Calculations with PET-OMat-S, run in UPET, were set up to find the pressure at which the change in volume per atom of Ti8C5 (R-3m) reached -4.9 %, give or take 0.4 %. Only a fixed set of settings was available for the simulations: 4, 8, 12 and 16 GPa.

The first run, at 12 GPa, gave -6.1 %.

The value was below the target, but one run gave no direction, so the next was made at 4 GPa, giving -2.3 %.

A linear estimate from the last two runs put the target near 9.5 GPa, so the run was made at 8 GPa, the closest setting available. It gave -4.2 %.

Neither of the two neighbouring settings, 8 GPa and 12 GPa, gave a result within the tolerance, even though -4.9 % lay between their values. The best of them was 8 GPa, with -4.2 %. A straight line between the two results met the target at roughly 9.5 GPa.